Calculations with PBE+D4, run in CP2K, were used to find the pressure that brings the mean nearest-neighbour distance of Ga2SbAs (P-4m2) to 2.5376 Å, allowing a deviation of 0.0010 Å. For this question the available runs cover 0, 0.5, 1 and 2 GPa only.

The search begins at 0 GPa, where the result is 2.5465 Å. Given that pressure usually brings the atoms closer together, a result that is too high calls for a move toward 1 GPa. The run there gives 2.5306 Å. Taking a straight line through the previous two runs, the target falls at about 0.56 GPa, and the closest setting that can be used, 0.5 GPa, produces 2.5383 Å. The result lies within the allowed deviation from the target, so the search ends after three runs.